The search is for a crystal among 10 crystals that contain carbon whose density is 9.98 g/cm³ within 0.30 g/cm³. Calculations with r2SCAN+SOC in the unnamed plane-wave code are done for one candidate at a time.

The mean atomic mass is already known for every candidate and is listed below.

```
candidate	mean atomic mass (u)
TiTaC (P3m1)	80
Zr3C2N (P-3m1)	52
Ti3C2N (P-3m1)	30
W2C (CdI2 type)	127
ZrTaC2 (P-3m1)	74
ZrTi2C3 (Immm)	37
W3Mo2C5 (P-6m2)	80
Nb4V2C3 (P-3m1)	57
Ta3MoC4 (Pmmm)	86
Nb4WC2N3 (P-6m2)	62
```

The choice was guided by a trend seen in earlier results for crystals that contain carbon: a higher mean atomic mass mostly comes with a higher density. W3Mo2C5 was calculated first and gives 12.85 g/cm³. Too high a value is obtained, so the search moves to a lower mean atomic mass. Nb4V2C3, at 57 u, gives 7.20 g/cm³. To bring the result up, ZrTaC2 was tried, having a higher mean atomic mass of 74 u. It gives 10.24 g/cm³. This crystal meets the tolerance and is the one that was looked for.